A target lattice parameter a of 7.4710 Å for SiGe3 (R3m), within 0.0400 Å, is approached by varying the share of Ge replaced by Sn, with each run computed using vdW-DF-C09 in SIESTA. Only the settings 0, 33.3, 66.7, 83.3 and 100 % were accessible to the calculations.

An initial run at 0 % yields 6.9488 Å.

The value from the first run at an extreme setting was found to be too low, which left settings on one side only. 33.3 % was taken next and gave 7.2204 Å.

From a straight line through the two most recent results, the target is expected at about 64 %. At 66.7 %, the nearest available setting, 7.4825 Å is obtained.

This result is within the tolerance, so the search was concluded.